Finding the pressure that gives AlGaIn2S6 (P-6m2) a target minimum direct gap

At which pressure does the minimum direct gap of AlGaIn2S6 (P-6m2) reach 0.59 eV, within 0.01 eV? Calculations with PBEsol in VASP 6.6.1 answer this. Runs are possible only at 0, 1, 2 and 3 GPa.

At 0 GPa, the first calculation gives 0.38 eV. The first run used an end of the available range and gave a value below the target. Only settings on one side remain, so 2 GPa is run next. It gives 0.52 eV. The linear estimate from the last two runs is about 3.0 GPa. The next run uses the nearest available setting, 3 GPa, and gives 0.59 eV. This meets the target 0.59 eV within the tolerance. The search ends here, after three runs.